The search concerns In2Ag8AuSb (Amm2): which biaxial strain in the (001) plane gives a density of 10.029 g/cm³, within 0.010 g/cm³? It is carried out with MACE-MPA-0 in MACE 0.3.16. Runs are restricted to the settings -1.6, -0.8, 0, +0.8 and +1.6 %.

At 0 %, the first result is 9.976 g/cm³. So far the result is too low. It is known that stretching a crystal usually lowers its density. The next setting was therefore -0.8 %, which gave 10.030 g/cm³. The target of 10.029 g/cm³ is met within the tolerance. The search is complete after two runs. For exactly 10.029 g/cm³, interpolation gives about -0.785 %.